# Crystals of three elements: search for a given band gap

The question was which of 11 crystals of three elements has a band gap of 3.902 eV, within 0.200 eV. We calculated the band gap for one candidate at a time with LDA in SIESTA 5.4.2. We did not relax the structures again. They had been relaxed earlier with PBEsol. We used the known mean atomic mass of the candidates, listed here.

<table>
<tr><th>candidate</th><th>mean atomic mass (u)</th></tr>
<tr><td>GaAl3N4 (Cm)</td><td>25.8</td></tr>
<tr><td>CuPt2Pb (Heusler)</td><td>165.2</td></tr>
<tr><td>NaSi2N3 (Cmc2_1)</td><td>20.2</td></tr>
<tr><td>BaRuO3 (cubic perovskite)</td><td>57.3</td></tr>
<tr><td>Ga2In3P5 (Imm2)</td><td>63.9</td></tr>
<tr><td>Ti3SiO4 (Imm2)</td><td>29.5</td></tr>
<tr><td>NaAgCl2 (P3m1)</td><td>50.4</td></tr>
<tr><td>Al2GaSb3 (Cm)</td><td>81.5</td></tr>
<tr><td>AuRhPb4 (I422)</td><td>188.1</td></tr>
<tr><td>TaAlO4 (C2/m)</td><td>45.3</td></tr>
<tr><td>SnBi2Se4 (Cccm)</td><td>121.8</td></tr>
</table>

For crystals of three elements, earlier results indicated that the band gap is mostly smaller where the mean atomic mass is higher. The choice was guided by this.

A first calculation for CuPt2Pb gave 0.000 eV. Since the result was too low, we chose TaAlO4, with a lower mean atomic mass (45.3 u). Its result was 3.929 eV. So this was the crystal in question, found after two runs.